Target for this series: a maximum zone-centre phonon frequency without LO shift of 347.11 cm⁻¹ for Mg3ZnS4 (Pm-3m), within 2.00 cm⁻¹, by adjusting the biaxial strain in the (001) plane. Calculations are done with PBEsol in Quantum ESPRESSO. It should be recorded that runs were possible at -2.25, -1.5, -0.75 and 0 % and at no other settings.

A first calculation was made at 0 %. It gave 315.95 cm⁻¹.

Since the first run already sat at the end of the range and fell short of the target, the only settings left to test are on the opposite side. Setting −1.5 % was taken next and gave 345.87 cm⁻¹. This result falls within the accepted tolerance around the target of 347.11 cm⁻¹. No further setting was tested.